The target is a change in volume per atom of −2.17 %, within 0.20 %, among 12 point defects in crystals that contain tungsten. Calculations with rev-vdW-DF2 in VASP were done for one candidate at a time. The distance to the site's neighbours of each candidate is already known from earlier calculations and is listed in the table below.

```
candidate	crystal structure	defect	mean distance to neighbours (Å)
TaWSeS3	P3m1	Bi-doped, cell of 36 atoms	2.956
W4Te3Se5	P3m1	6.67% P	2.413
WTe2	P6_3/mmc	6.25% P	2.412
W2Mo2Te5Se3	P3m1	6.67% As	2.552
WMo3Te4S4	Pm	In-doped, cell of 24 atoms	2.751
WMoTeS3	P3m1	In-doped, cell of 24 atoms	2.583
W2TeSe3	P3m1	12.5% V	2.508
NbWSe4	P-6m2	As-doped, cell of 24 atoms	2.558
WMo2Te6	P3m1	Fe-doped, cell of 36 atoms	2.655
WMoTe4	P-3m1	4.17% Bi	2.879
NbReW2S8	Pmm2	Mo-doped, cell of 24 atoms	2.420
VWSe2S2	P3m1	12.5% P	2.322
```

Previous results indicate that, for point defects in crystals that contain tungsten, those with a larger distance to the site's neighbours tend to have a larger change in volume per atom as well. I used this to select the candidates.

First, Fe-doped WMo2Te6 was calculated, and the result is −0.25 %.

Since the result is too high, I moved to Mo-doped NbReW2S8, whose distance to the site's neighbours is smaller at 2.420 Å, and this gives −0.15 %.

For Mo-doped NbReW2S8 the value went the wrong way, which shows that the distance to the site's neighbours does not decide everything. The search carries on from here. Since the result is too high, I moved to WTe2 with 6.25% P, whose distance to the site's neighbours is smaller at 2.412 Å, and this gives −2.11 %.

Since this is within the tolerance, the search ended here with the crystal that was being looked for, having needed three runs.